# Adjusting biaxial strain in the (001) plane to set the minimum direct gap of Cu2SiS3 (Cmc2_1)

Calculations with PBE0-1/3 in the unnamed plane-wave code were used to find the biaxial strain in the (001) plane that brings the minimum direct gap of Cu2SiS3 (Cmc2_1) to 3.921 eV within 0.020 eV. Calculations are available only at -3, -2, -1 and 0 %.

The first run, at 0 %, gives 4.166 eV.

A value that is too high at the very end of the range leaves only the settings on one side to be tried, and the search accordingly moved to −1 %, where the result was 4.076 eV.

Drawing a straight line through the last two points places the target at about −2.7 %. The run at −3 %, the nearest available setting, gives 3.853 eV.

From a straight line through the previous two runs, the target is expected at about −2.4 %. The next run was therefore made at −2 % and gives 3.970 eV.

The results at the neighbouring settings −3 % and −2 % enclose the target of 3.921 eV, and both miss it by more than the tolerance. The closest value, 3.970 eV, belongs to −2 %. Linear interpolation places the target near −2.4 %.